Calculations at the r2SCAN level with VASP 6.6.1 were used to find the biaxial strain in the (001) plane for which the minimum direct gap of Si3N4 (I-43d) equals 4.81 eV to within 0.01 eV. The available settings are restricted to 0, +0.5, +1 and +1.5 %.

The first calculation, performed at 0 %, yielded 4.92 eV. The first run sat at the edge of the available settings and exceeded the target. The search therefore moved inward to +1 %, where the result was 4.85 eV. A linear estimate based on the last two results places the target near +1.57 %. The closest available setting is +1.5 %, at which 4.81 eV was obtained. The target of 4.81 eV is thus met within the tolerance, and the search was concluded after three runs.